# Finding the strain along [100] under uniaxial stress at which HfSi (Pnma) reaches a target density

We wanted to find the strain along [100] under uniaxial stress at which the density of HfSi (Pnma) came to 10.035 g/cm³, within 0.008 g/cm³, and answered this with rev-vdW-DF2 calculations in CP2K. Calculations were limited to the settings -2, -1, 0, +1 and +2 %.

We began at 0 % and obtained 10.075 g/cm³. The result so far was too high. Since stretching a crystal usually lowers its density, the next run used +1 %, which gave 10.034 g/cm³. This fell within the tolerance, so the search was complete after two runs. Interpolated between the runs, the value of 10.035 g/cm³ itself corresponded to about +0.98 %.